## Picking one of the films with (110) faces by its ionisation energy

This search covers 12 films with (110) faces. The aim is an ionisation energy of 4.933 eV, within 0.070 eV, calculated with PBE in the unnamed code, one crystal after another. Below, the table gives each candidate with its band gap from earlier calculations.

| candidate | crystal structure | film | band gap (eV) |
|---|---|---|---|
| Ba2ZnMoO6(110) | Fm-3m | 11.6 Å | 1.966 |
| Sc3InN4(110) | P4/mmm | 4.6 Å | 0.989 |
| HfSnO4(110) | I4_1/amd | 9.6 Å | 1.913 |
| AlCuSe2(110) | I-42d | 8.0 Å | 1.429 |
| CaMgGe(110) | half-Heusler | 4.8 Å | 0.578 |
| Al2AsP(110) | – | 8 Å, As at the surface | 1.216 |
| Al2PN(110) | – | 8 Å, N at the surface | 0.542 |
| BAs(110) | zinc blende | 10.2 Å | 0.423 |
| PbSe(110) | rock salt | 8.8 Å | 1.153 |
| InSb(110) | zinc blende | 7.0 Å | 0.333 |
| GaSb(110) | zinc blende | 8.8 Å | 0.516 |
| Ga5Sb3As2(110) | – | 11 Å, As at the surface | 0.353 |

Within films with (110) faces, earlier results show that a larger band gap mostly means a higher ionisation energy. The search relies on this rule for these crystals only.

First candidate: HfSnO4(110). Its ionisation energy comes out at 7.154 eV.

Above target, so a smaller band gap is next: Al2PN(110) (0.542 eV) gives 4.955 eV.

Target reached: Al2PN(110) gives 4.955 eV, after two runs.